From a set of 12 crystals that contain indium, a crystal with a bulk modulus of 40.73 GPa is sought, with a tolerance of 3.00 GPa. The bulk modulus is computed for one candidate at a time using MACE-MPA-0 in MACE.

The mean nearest-neighbour distance of each candidate is known from earlier calculations and is listed below.

| candidate | structure | mean nearest-neighbour distance (Å) |
|---|---|---|
| Ga2InC2 | I4/mmm | 2.23 |
| InCuSi2O6 | R3 | 1.85 |
| InSb | zinc blende | 2.86 |
| AlGa2In2Sb2As3 | Cm | 2.56 |
| Al2In4B2Sb3As5 | Amm2 | 2.40 |
| Li4GaIn2Sb | R-3m | 2.86 |
| AlIn2AsP2 | Cm | 2.49 |
| InNi2Ag | P4/mmm | 2.70 |
| La2InBiO6 | P-6m2 | 2.27 |
| In2Ni3Au | P6/mmm | 2.63 |
| In2CdSnO6 | P-6m2 | 2.10 |
| AlIn4SbP4 | Cm | 2.53 |

For crystals that contain indium, previous results indicate that the bulk modulus is mostly lower where the mean nearest-neighbour distance is larger. The next candidate is chosen on this basis.

The first candidate is AlGa2In2Sb2As3, whose bulk modulus comes out as 51.42 GPa.

The target has been exceeded, which calls for a larger mean nearest-neighbour distance. The next candidate is In2Ni3Au, with 2.63 Å, and the result is 102.87 GPa.

For In2Ni3Au, the value departs from the target rather than approaching it. This indicates that other factors besides the mean nearest-neighbour distance play a role. The search goes on. As the result is too high, a candidate with a larger mean nearest-neighbour distance is taken next. For InSb (2.86 Å), the calculation gives 40.18 GPa.

This crystal meets the criterion, and no further candidates need to be examined.